# The formation energy of crystals of three elements and the search for a set value

We have 13 crystals of three elements. We want one whose formation energy is -3.1971 eV/atom, give or take 0.0900 eV/atom. The formation energy comes from PBE calculations in CP2K 2026.2, one crystal after another. Here is the mean nearest-neighbour distance for each candidate, taken from earlier calculations.

| candidate | structure | mean nearest-neighbour distance (Å) |
|---|---|---|
| NbWO4 | Cmmm | 1.997 |
| CuAgSn2 | P-6m2 | 2.714 |
| ZrTi3N4 | C2/m | 2.115 |
| HfMo2N3 | P-3m1 | 2.194 |
| SiGe2Pb | P-4m2 | 2.554 |
| HfV3Si8 | Amm2 | 2.478 |
| Ti3NbSi4 | Pmmm | 2.605 |
| NiPdP | P-62m | 2.350 |
| Ge2SnTe3 | P4/mmm | 3.039 |
| VSiGe | I4mm | 2.603 |
| HfTiO4 | Pmn2_1 | 1.898 |
| K2Ba3Sr3 | R3m | 4.302 |
| ScTaPb4 | F222 | 3.035 |

Earlier results for crystals of three elements show that a larger mean nearest-neighbour distance mostly goes with a higher formation energy. This guides the choice. We start with SiGe2Pb. The result is 0.2125 eV/atom. Too high. We move to a smaller mean nearest-neighbour distance and pick HfTiO4, whose mean nearest-neighbour distance is 1.898 Å. This gives -3.2552 eV/atom. This crystal meets the target of -3.1971 eV/atom. The search ends after two runs.